# How the biaxial strain in the (001) plane sets the density of AlGa2Sb3 (I-4m2)

Calculations with PBEsol, run in VASP 6.6.1, are used to find the biaxial strain in the (001) plane that brings the density of AlGa2Sb3 (I-4m2) to 5.22 g/cm³, allowing 0.01 g/cm³ either way. Only certain settings are open to the calculations here, namely -3, -2, -1 and 0 %.

Starting at −1 %, we obtain 5.16 g/cm³.
So far the value is too low. Since stretching a crystal usually lowers its density, the next setting to try is −3 %, which gives 5.28 g/cm³.
On a straight line through the last two points, the target falls at about −2.0 %. The closest setting we can use is −2 %, and it yields 5.22 g/cm³.
This falls within the tolerance of the target, and the search ends after three runs.